Finding the share of N replaced by C that gives Al3InN4 (Pm) a wanted lattice parameter b

We look for the share of N replaced by C that brings the lattice parameter b of Al3InN4 (Pm) to 3.176 Å, allowing a deviation of 0.004 Å. The runs are PBEsol calculations carried out in VASP. Calculations are available only at 0, 6.25, 12.5 and 25 %, so the answer has to be chosen from among these settings.

The first run, at 0 %, gives 3.199 Å. We started at one end of the available settings, and the value there is too high. Only the settings on the opposite side can help, so the next run uses 12.5 % and yields 3.158 Å. The linear estimate from the last two runs is about 7.0 %, so the next run is at the nearest available setting, 6.25 %. It gives 3.177 Å. The result agrees with 3.176 Å to within the tolerance, and no further runs are needed.